### A prescribed density for Ga2In3As3P2 (R3m) and the pressure required to reach it

It is asked at which pressure the density of Ga2In3As3P2 (R3m) reaches 5.14 g/cm³, within 0.01 g/cm³. The question is answered by calculations with GFN1-xTB in tblite. The settings open to calculation are restricted to 0, 1, 2 and 3 GPa.

At 0 GPa, the first run yields 5.06 g/cm³. The value obtained so far is too low. Since pressure raises the density, the next run is made at 1 GPa, which gives 5.14 g/cm³. This value lies within the tolerance of the target, so the search is concluded after two runs.